# The bulk modulus of crystals that contain germanium and a search for a target value

Which of 14 crystals that contain germanium has a bulk modulus of 147 GPa, within 2 GPa? Calculations in CP2K with LDA answer this, one candidate after another.

For each candidate, earlier calculations provide the formation energy. The table collects these values.

```
candidate   structure  formation energy (eV/atom)
Si4Ge6SnPb       Pmm2                      0.0813
GePb3            P2/m                      0.1273
Ge2Sb2Se5       P-3m1                     −0.2280
Ge7C               R3                      0.3812
Al2GeSe         I-42d                     −0.3661
HgGeTeSe       P4/mmm                     −0.0828
Sc2Ge2Te5       P-3m1                     −0.7084
Al2Ge2Se5       P-3m1                     −0.5352
Ge7TeSe6         C2/m                     −0.1846
Ge5C3           P-43m                      0.6067
Ca6GeSnO2      P4/mmm                     −1.7587
Ge2TeSe        P4/mmm                     −0.0961
GeTe        rock salt                     −0.0582
La2GeBr2         R-3m                     −1.6992
```

Earlier results for crystals that contain germanium help here. In them, formation energy and bulk modulus mostly increase together. The choice of candidate follows from this.

The first crystal tried is Al2GeSe. The result is 63 GPa. The result is too low. The search moves to a higher formation energy. The next candidate is Ge7C, at 0.3812 eV/atom. It yields 79 GPa. This is below the target. A higher formation energy should help. Ge5C3 has a formation energy of 0.6067 eV/atom, and its result is 146 GPa. This value is close enough to 147 GPa. The search is complete after three runs.